### NaTaO3 (Pnma): the share of Ta replaced by Sb required for a given formation energy

The share of Ta replaced by Sb at which the formation energy of NaTaO3 (Pnma) reaches −1.91 eV/atom, within 0.07 eV/atom, was determined by calculations with PBE in SIESTA. No runs can be made at settings other than 0, 25, 50, 75 and 100 %.

The search was started at 0 %, where −2.73 eV/atom was obtained.
Since the first run already used an extreme setting and its value came out too low, the search could only continue in one direction. The next run was made at 25 %, which gave −2.39 eV/atom.
The last two runs, joined by a straight line, reach the target at about 60 %. The run at 50 %, the nearest available setting, gave −2.05 eV/atom.
The direction was right but the step too short, so the search went on to 100 %, which gave −1.36 eV/atom.
The results at 50 % and 100 % lie on either side of the target. A run at 75 %, in between, gave −1.70 eV/atom.
The target of −1.91 eV/atom could not be met within the tolerance. It falls between the results for 50 % and 75 %, two neighbouring settings, and of these 50 % is closer, with −2.05 eV/atom. Interpolating linearly between the two results places the target at about 60 %.

The runs referred to above are summarised in the following table, in the order in which they were performed.

| share replaced (%) | formation energy (eV/atom) |
|---|---|
| 0 | −2.73 |
| 25 | −2.39 |
| 50 | −2.05 |
| 100 | −1.36 |
| 75 | −1.70 |